Goal: find which of 14 crystals of three elements has an isotopically pure lattice thermal conductivity at 300 K of 61.06 W/(m K), within 4.00 W/(m K). Candidates are calculated one at a time with PET-OMat-S in UPET 0.3.1. The Debye temperature of each candidate is known from earlier calculations:

\begin{tabular}{lrr}
\hline
candidate & structure & elastic Debye temperature (K) \\
\hline
Zn5Te4Se & R3m & 215.25 \\
MgGeN2 & I-42d & 625.07 \\
LiIrS2 & P-3m1 & 314.00 \\
ScNiSb & half-Heusler & 398.38 \\
AlIn2N3 & I-4m2 & 472.40 \\
TiSiC2 & R3m & 647.84 \\
ZnBeS2 & P6\_3mc & 469.07 \\
AlBP2 & R3m & 676.67 \\
CaMg2As2 & P-3m1 & 372.20 \\
Ga6AsN5 & P31m & 529.49 \\
TaCoSn & half-Heusler & 338.27 \\
GaAlSb2 & Pmn2\_1 & 259.41 \\
B4PN3 & P-43m & 1468.88 \\
LiMgSb & P6\_3mc & 248.66 \\
\hline
\end{tabular}

Earlier results for crystals of three elements show that those with a higher Debye temperature mostly have a higher isotopically pure lattice thermal conductivity at 300 K. This guides the choice.

Run 1, LiIrS2: 12.26 W/(m K).

Since the value is too low, we pick AlBP2, whose Debye temperature is higher at 676.67 K. The result is 60.16 W/(m K).

That matches the target of 61.06 W/(m K), so this crystal is the one sought. The search ends after two runs.